The task: find, among 13 crystals that contain magnesium, a crystal whose effective hole mass equals 1.065 mₑ to within 0.040 mₑ. LDA calculations in CP2K 2026.2 handle one candidate at a time.

Earlier calculations supply the minimum direct gap for all candidates. We list them in the table below.

| candidate | structure | minimum direct gap (eV) |
|---|---|---|
| Mg2Zn2CdTe5 | I-4m2 | 1.36 |
| MgCd3HgS5 | R3m | 0.54 |
| CaMg2Bi2 | P-3m1 | 0.69 |
| MgS | P6_3mc | 3.08 |
| Mg2ZnCdO4 | P3m1 | 0.84 |
| CsMgBr3 | P6_3/mmc | 3.91 |
| MgCN2 | R-3m | 4.50 |
| MgCdSnO3 | Pmm2 | 0.93 |
| MgZn3Te2Se2 | P3m1 | 0.33 |
| MgSiAs2 | Pna2_1 | 1.67 |
| Mg3HgSe2S2 | P3m1 | 0.92 |
| MgPbTeSe | P3m1 | 1.31 |
| Mg2ZnCl6 | C2/m | 4.55 |

For crystals that contain magnesium, earlier results link a larger minimum direct gap mostly to a larger effective hole mass. We pick candidates with this in mind.

A first calculation for MgZn3Te2Se2 yields 0.242 mₑ.

Too low, so we turn to a larger minimum direct gap and pick CsMgBr3 (3.91 eV). The result is 1.048 mₑ.

This meets the target 1.065 mₑ, so this crystal is the one we look for. The search ends after two runs.